# Finding the strain along [11-20] under uniaxial stress that gives BiSbSe3 (R3m) a target mean nearest-neighbour distance

We determine the strain along [11-20] under uniaxial stress at which the mean nearest-neighbour distance of BiSbSe3 (R3m) reaches 2.8416 Å within 0.0004 Å, using LDA calculations in CP2K. The accessible settings are limited to -1.5, -1, -0.5 and 0 %.

A first calculation at 0 % returns 2.8500 Å. Physical reasoning sets the next step: stretching a crystal usually moves its atoms apart. As the value is too high, the search continues at -0.5 % and obtains 2.8470 Å. The linear estimate from the last two runs is about -1.40 %. At -1.5 %, nearest to it, the result is 2.8413 Å. Agreement with the target of 2.8416 Å is within the tolerance, which concludes the search after three runs.